To establish the pressure that gives Li2O (antifluorite) a minimum optical phonon frequency of 451.2 cm⁻¹ (tolerance 4.0 cm⁻¹), a series of PBEsol calculations was performed with VASP 6.6.1. Runs are available at 0, 3, 6 and 9 GPa and at no other settings.

The search started at 3 GPa, where the value obtained was 479.1 cm⁻¹.

The value is too high, and one point alone does not indicate the direction of the trend. A second run at 6 GPa gave 504.9 cm⁻¹.

From a linear estimate through the last two runs, the target should be reached at roughly -0.2 GPa. At 0 GPa, the closest accessible setting, the value was 450.5 cm⁻¹.

With this value inside the tolerance, the search was concluded.

A complete record of these runs, given in the order in which they were performed, appears in the table below.

```
pressure (GPa),min. optical phonon at Γ (cm⁻¹)
3,479.1
6,504.9
0,450.5
```